The pressure is sought at which the mean nearest-neighbour distance of HfAu2 (I4/mmm) reaches 2.8651 Å, within 0.0020 Å. This is answered by calculations with r2SCAN in VASP. Available settings: 0, 3, 6 and 9 GPa. No other settings can be run.

First, 0 GPa is tried. It gives 2.8960 Å. The present value is too high. The side to search is set by a known relation: pressure usually brings the atoms closer together. Accordingly 3 GPa is used. It yields 2.8797 Å.

From a linear estimate, the target is expected near 5.7 GPa. So 6 GPa is used, as the closest setting. The result is 2.8638 Å. The target of 2.8651 Å is therefore reached within the tolerance. The search stops here.

For reference, the runs are tabulated below in the sequence in which they were performed.

```
pressure (GPa)  mean nearest-neighbour distance (Å)
0                                            2.8960
3                                            2.8797
6                                            2.8638
```